**A wanted minimum direct gap sought among crystals that contain cadmium**

The search concerns 13 crystals that contain cadmium, of which one with a minimum direct gap of 2.36 eV (within 0.10 eV) is wanted. Each minimum direct gap is calculated separately with LDA in VASP 6.6.1.

The table below lists the mean nearest-neighbour distance of the candidates as known from earlier calculations.

| candidate | structure | mean nearest-neighbour distance (Å) |
|---|---|---|
| Cd4HgSeS4 | I-4m2 | 2.52 |
| CdPbSe2 | R3m | 2.68 |
| Zn3CdSe3S | R3m | 2.38 |
| SrCdO2 | R-3m | 2.40 |
| Cd6TeSe5 | Cm | 2.62 |
| Sr2CdWO6 | I4/m | 2.07 |
| MgZn2CdO4 | P3m1 | 1.97 |
| MgCdO2 | P4/mmm | 2.24 |
| Ca2CdO3 | P-3m1 | 2.33 |
| ZnCd3Se4 | Cm | 2.51 |
| Rb2CdSe2O6 | R-3m | 1.97 |
| Zn5CdS6 | P3m1 | 2.31 |
| Mg3Cd4HgS8 | Pm | 2.45 |

For crystals that contain cadmium, a larger mean nearest-neighbour distance has mostly been found together with a smaller minimum direct gap. The next candidate is chosen on this basis. A minimum direct gap of 0.26 eV is obtained for the first candidate, Cd6TeSe5. The result falls short of the target, and a candidate with a smaller mean nearest-neighbour distance is therefore chosen, namely MgCdO2 (2.24 Å). It yields 2.26 eV. With this result, the search is concluded. This crystal meets the target.